This entry searches for the share of Ge replaced by Ti at which GeO2 (P3_221) has a formation energy of −2.571 eV/atom, within 0.070 eV/atom. All runs use PBE in Quantum ESPRESSO. Runs are available only at 0, 33.3, 66.7 and 100 %.

Starting at 100 % gives −3.016 eV/atom.

First run: extreme setting, value too low. Remaining settings lie on one side. Run at 33.3 % gives −2.049 eV/atom.

The last two runs, joined by a straight line, point to about 69 %. The closest available setting is 66.7 %, which gives −2.531 eV/atom.

This meets the target of −2.571 eV/atom. No further runs.